# Search over biaxial strain in the (001) plane for a target minimum optical phonon frequency in Li2CuSb (F-43m)

Which biaxial strain in the (001) plane gives Li2CuSb (F-43m) a minimum optical phonon frequency of 131.51 cm⁻¹, within 0.50 cm⁻¹? Runs with PBEsol in GPAW 26.7.0 are used to find it. Runs are available only at -1, 0, +1 and +2 %.

Starting at 0 %, the calculation gives 130.13 cm⁻¹. This is below the target. A second run at -1 % is needed to see the trend. It gives 131.71 cm⁻¹. The target of 131.51 cm⁻¹ is reached within the tolerance. The search ends here after two runs. Interpolation between the runs puts an exact 131.51 cm⁻¹ at about -0.87 %.